At what pressure does the mean nearest-neighbour distance of Ta2NbAl12W (Pmmm) reach 2.638 Å, within 0.005 Å? This is determined by calculations with PBEsol in the unnamed plane-wave code. The runs are restricted to the settings 0, 5, 10 and 20 GPa. Intermediate values cannot be computed.

The initial run at 20 GPa gives a value of 2.598 Å. The value obtained is too low. Physically, pressure usually brings the atoms closer together. The search accordingly proceeds to 10 GPa, with a result of 2.641 Å. This value meets the tolerance, and no further runs are needed. By interpolation between the runs, the exact value of 2.638 Å corresponds to about 10.70 GPa.